How the pressure sets the volume per atom of TiNbPb2O6 (P4/mmm)

The question here is at which pressure the volume per atom of TiNbPb2O6 (P4/mmm) comes to 12.064 Å³, to within 0.030 Å³. Calculations with PBEsol in VASP 6.6.1 are used to find it. Calculations can be run only at the settings 0, 2.5, 5 and 10 GPa.

We begin at 0 GPa, which gives 12.639 Å³. We know that pressure lowers the volume per atom. With the current value too high, this points to 2.5 GPa as the next setting, and the run there gives 12.478 Å³.

By a linear estimate through the last two runs, the target lies near 8.9 GPa. The run at 10 GPa, the nearest available setting, gives 12.053 Å³. This is within the tolerance, so the search ends here.